Crystals that contain antimony: selection by effective hole mass

Calculations with MS2 in VASP are made for one candidate at a time to find which of 10 crystals that contain antimony has an effective hole mass of 1.54 mₑ to within 0.06 mₑ. The candidates and their band gaps, as obtained in earlier calculations, are listed here.

| candidate | band gap (eV) |
|---|---|
| Al3GaSb2As2 (Pm) | 1.05 |
| AlSb (wurtzite) | 1.43 |
| Li2TaSbO6 (P4/m) | 2.28 |
| Al3Ga2Sb4As (Imm2) | 0.87 |
| Al2GaSb2As (P3m1) | 0.83 |
| AlGaSbAs (R3m) | 0.70 |
| In4SbP3 (P-43m) | 0.33 |
| Al2BSb2As (P3m1) | 0.42 |
| TaSbO5 (P2/m) | 1.26 |
| SrSb2O6 (P-31m) | 3.41 |

Earlier results for crystals that contain antimony show that those with a larger band gap mostly have a larger effective hole mass. This guides the choice of candidates.

The search begins with Al2BSb2As, for which the result is 0.24 mₑ. The result is too low. AlSb, with a larger band gap (1.43 eV), follows and gives 0.26 mₑ. Below target. The next candidate, Li2TaSbO6, has a larger band gap of 2.28 eV and returns 1.56 mₑ. This is the crystal that was looked for, and the search ends.